# Finding the pressure that gives Cs2SnPbBr3Cl3 (Pm) a chosen mean nearest-neighbour distance

For Cs2SnPbBr3Cl3 (Pm), the mean nearest-neighbour distance should reach 2.944 Å, within 0.006 Å. The task is to find the pressure at which this happens. Each run is a SevenNet-l3i5+D3(BJ) calculation in SevenNet. Runs are possible only at the following settings: 0, 1.5, 3 and 4.5 GPa.

I started at 4.5 GPa. This gives 2.877 Å. So far the result is too low. Since pressure usually brings the atoms closer together, the next setting should be 1.5 GPa. The run with 1.5 GPa gives 2.946 Å. This value is close enough to 2.944 Å. No further runs are needed. Interpolation between the runs suggests that 2.944 Å is reached exactly at about 1.59 GPa.